The mean nearest-neighbour distance of SiGe2Pb (Pmm2) is to be brought to 2.4677 Å, within 0.0010 Å, by choosing the shear strain between [100] and [001]. Calculations use LDA in CP2K. Only the settings 0, +2.25, +4.5 and +6.75 % are available for calculation.

Starting at 0 %, the result is 2.4762 Å. A value that is too high at the end of the range leaves only one direction open. This was the case for the first run. The next run used +4.5 %. The calculation gave 2.4645 Å.

A linear estimate from the last two runs places the target near +3.3 %. The run at +2.25 %, the nearest available setting, gives 2.4702 Å. The search ends without a setting that meets the tolerance. The two neighbouring settings +2.25 % and +4.5 % bracket the target of 2.4677 Å. Their results both lie outside the tolerance. The closest result is 2.4702 Å, obtained with +2.25 %. Interpolating linearly between them gives about +3.2 %.

The table below lists all runs described above in the order in which they were made.

```
strain (%)  mean nearest-neighbour distance (Å)
0                                        2.4762
4.5                                      2.4645
2.25                                     2.4702
```